## Searching crystals of space group P-6m2 that contain tin for a target volume per atom

Which of 8 crystals of space group P-6m2 that contain tin has a volume per atom of 16.22 Å³, within 0.10 Å³? We calculate the volume per atom with MACE-MPA-0 in MACE, one candidate after another.

For all candidates, the mean atomic mass is known in advance, as the following table shows.

| candidate | mean atomic mass (u) |
|---|---|
| Ta3Mn3Sn2 | 118 |
| Ni3CuSn2 | 80 |
| InCuSn2 | 104 |
| Ni3Cu3Sn2 | 76 |
| ZnIn2SnO6 | 51 |
| Al2Ni7Sn2 | 64 |
| Pt4GeSn | 162 |
| ZnSnO2 | 54 |

The choice follows a trend from earlier results for crystals of space group P-6m2 that contain tin: where the mean atomic mass is higher, the volume per atom is mostly larger as well. Our first calculation, for InCuSn2, gives a volume per atom of 24.44 Å³. To bring the result down, we take a crystal with a lower mean atomic mass, namely ZnIn2SnO6 at 51 u. Its result is 13.19 Å³. A straight line through the last two results puts the target at a mean atomic mass of about 65 u. Of the remaining candidates, Al2Ni7Sn2 comes closest, with 64 u, and gives 13.63 Å³. The value falls short of the target, so we move to Ni3CuSn2, whose mean atomic mass of 80 u is higher. It gives 14.38 Å³. None of the untried candidates has a mean atomic mass between 80 u and 104 u, the range in which the results so far and the search rule place the wanted crystal. The search therefore ends after four runs without finding it. The closest value belongs to Ni3CuSn2, at 14.38 Å³.